The question for this part of the work was at what biaxial strain in the (111) plane the volume per atom of Ni3Pt (Cu3Au type) comes to 11.890 Å³, within 0.030 Å³. We answered it with MEAM calculations in LAMMPS 22 Jul 2025. The set of settings we were able to run comprises -1, 0, +1 and +2 % and nothing else.

We began at 0 % and obtained 11.958 Å³. Since stretching a crystal usually gives it more volume, and the value found so far was too high, the search shifted to -1 %, where the result was 11.805 Å³. With the neighbouring settings -1 % and 0 % bracketing the target of 11.890 Å³ but neither result within the tolerance, the search concluded without success. Of the two, 0 % came nearest, at 11.958 Å³. Linear interpolation between them gives an estimate of about -0.4 %.